Search for a target ionisation energy among films that contain phosphorus

To find which of 13 films that contain phosphorus reaches an ionisation energy of 5.75 eV to within 0.01 eV, candidates were calculated in turn using HSE06@PBE as implemented in GPAW 26.7.0. The crystal structures used in these calculations had previously been relaxed with PBE. Earlier calculations give the band gap for each candidate, as shown below.

| candidate | crystal structure | film | band gap (eV) |
|---|---|---|---|
| AlGaTlP3(010) | Imm2 | 8.0 Å | 1.796 |
| Al5GaAs4P2(010) | Cm | 12.0 Å | 1.726 |
| Ga5AsP4(100) | Imm2 | 7.9 Å | 1.910 |
| Ga3As2P(010) | Imm2 | 6.0 Å | 1.047 |
| AlBPN(11-20) | P3m1 | 6.3 Å | 2.717 |
| Al2GaP2N(100) | I-4m2 | 5.5 Å | 0.930 |
| B2PN(11-20) | P3m1 | 5.8 Å | 1.605 |
| Al5As2P3(100) | Imm2 | 4.0 Å | 2.907 |
| Al10Ga5As9P6(100) | – | 10 Å, P at the surface | 1.560 |
| AlGa2As2P(010) | Imm2 | 12.0 Å | 1.639 |
| Al2Ga2SbP2N(11-20) | – | 8 Å, N at the surface | 2.002 |
| AlGaInP3(010) | Imm2 | 6.0 Å | 1.124 |
| Ga3In2P5(010) | Cm | 8.0 Å | 2.023 |

Earlier results for films that contain phosphorus show that those with a larger band gap mostly have a higher ionisation energy, and this trend guided the choice.

1. Starting with Al2Ga2SbP2N(11-20), the calculation gives an ionisation energy of 5.69 eV.
2. Too low a value calls for a larger band gap, so Ga3In2P5(010), with 2.023 eV, follows and gives 5.75 eV.

Its result meets the target of 5.75 eV within the tolerance, which identifies it as the crystal sought.